### Selection of a crystal with a chosen minimum direct gap from crystals of three elements

This search runs through 13 crystals of three elements to find a minimum direct gap of 1.558 eV, allowing 0.200 eV. Calculations with PBE+D3(BJ) in ABINIT are done for one crystal at a time. The crystal structures were relaxed beforehand with PBE.

Listed below is the mean atomic mass, already available, for each candidate.

```
candidate	structure	mean atomic mass (u)
Si2N2O	Cmc2_1	20
Sr4P2O	I4/mmm	61
Cs2SnCl6	Fm-3m	66
CsNaF2	R-3m	48
Zn2SeS	P3m1	60
In2Pb2O5	Ima2	80
Si5SnC6	P3m1	28
GaAlP2	P3m1	40
Sr4Sb2O	I4/mmm	87
Cd2SeS	P3m1	84
HgSO4	F-43m	49
MgZn2Te3	P3m1	90
Al4SbP3	R3m	40
```

In earlier results for crystals of three elements, the mean atomic mass and the minimum direct gap mostly move in opposite directions: a higher mean atomic mass comes with a smaller minimum direct gap. The search uses this.

The calculation for Sr4P2O, the first candidate, yields 1.312 eV. Since the value is too low, the search moves to a lower mean atomic mass. Zn2SeS, with 60 u, gives 1.316 eV. The value lies below the target. Next comes HgSO4, which has a lower mean atomic mass, namely 49 u, and gives 1.683 eV. The target was 1.558 eV. This crystal meets it within the tolerance, so the search stops here.